We want to find the biaxial strain in the (0001) plane at which BN (P6_3/mmc) has a minimum direct gap of 4.789 eV, to within 0.006 eV, using HSE06@PBE in GPAW. The crystal structures used here had been relaxed beforehand with rev-vdW-DF2. Because runs can only be done at -1, -0.5, 0, +0.5 and +1 %, the question has to be settled at one of these settings.

The first run, at −1 %, gives 4.896 eV. The first run used the setting at the very end of the range, and its result came out too high. That leaves only the settings on one side of it, so the next run used 0 %, which gave 4.805 eV. The direction is right but the step was too small. Going further to +1 % gives 4.726 eV. Since the results at 0 % and +1 % bracket the target, we try +0.5 %, which lies between them, and get 4.774 eV. The search ends without a setting that meets the tolerance. The target of 4.789 eV lies between the results for the neighbouring settings 0 % and +0.5 %, but neither comes close enough. The nearer of the two is +0.5 %, with 4.774 eV, and a straight line between the two results reaches the target at about +0.26 %.